To find a crystal among 14 films with (010) faces with a minimum direct gap of 1.808 eV (within 0.100 eV), candidates were calculated one after another at the PBEsol level using Quantum ESPRESSO 7.5. For each candidate, the table below gives the mean nearest-neighbour distance obtained in earlier calculations.

| candidate | crystal structure | film | mean nearest-neighbour distance (Å) |
|---|---|---|---|
| LaBO3(010) | Pnma | 10.2 Å | 1.571 |
| La2MgTiO6(010) | P2_1/c | 8.4 Å | 2.017 |
| Zn2NCl(010) | Pna2_1 | 3.6 Å | 1.929 |
| CuAgS(010) | Pnma | 7.9 Å | 2.260 |
| HfSnS4(010) | Pc | 18.9 Å | 2.508 |
| Zn3CdO4(010) | Cm | 5.0 Å | 1.927 |
| Sc3AlN4(010) | P2_1/m | 7.7 Å | 2.041 |
| Al2SiGeO7(010) | Cm | 11.8 Å | 1.716 |
| YScN2(010) | C2/m | 9.9 Å | 2.148 |
| Al2In2BAs5(010) | Cm | 6.0 Å | 2.338 |
| Al3In2As4P(010) | Imm2 | 8.2 Å | 2.461 |
| MgHf2O5(010) | Cmcm | 10.3 Å | 1.978 |
| TaNbO5(010) | Cm | 7.7 Å | 1.868 |
| MgSnO2(010) | P2_1/m | 7.0 Å | 2.023 |

Among films with (010) faces, a larger mean nearest-neighbour distance has mostly gone with a smaller minimum direct gap in earlier results, and the choice of candidates is guided by this.

A first calculation for CuAgS(010) gives 1.531 eV. As the result is too low, YScN2(010) was taken next because of its smaller mean nearest-neighbour distance, 2.148 Å, and it gives 0.682 eV. The value for YScN2(010) departs further from the target, against the expected trend, so the mean nearest-neighbour distance is evidently not the only factor. With the result below the target, we turned to TaNbO5(010), whose mean nearest-neighbour distance of 1.868 Å is smaller, and found 2.872 eV. On a linear estimate from the two most recent results, the target corresponds to a mean nearest-neighbour distance near 2.004 Å. The closest remaining candidate is La2MgTiO6(010), at 2.017 Å. Its result is 3.125 eV. This result for La2MgTiO6(010) goes against the rule of thumb, moving away from the target, and so the mean nearest-neighbour distance cannot be all that matters. Being too high, this led us to a candidate with a larger mean nearest-neighbour distance, namely Sc3AlN4(010) (2.041 Å), for which the calculation gives 0.468 eV. Since the result falls short of the target, we moved to a smaller mean nearest-neighbour distance and calculated MgSnO2(010) (2.023 Å), obtaining 1.740 eV. The search therefore ends with this crystal, which is the one that was sought.